The aim is to find the pressure at which Nb (bcc) has a volume per atom of 17.109 Å³ (tolerance 0.050 Å³). Calculations were run with PBEsol in VASP 6.6.1. The available settings are limited to 0, 4, 8 and 12 GPa.

Run 1 is at 0 GPa and gives 17.432 Å³. It is known that pressure lowers the volume per atom. As the value at this point was too high, 4 GPa was chosen next and returned 17.078 Å³. This is within the tolerance of the target, so the search ends here. An interpolation between the calculated points places exactly 17.109 Å³ at about 3.65 GPa.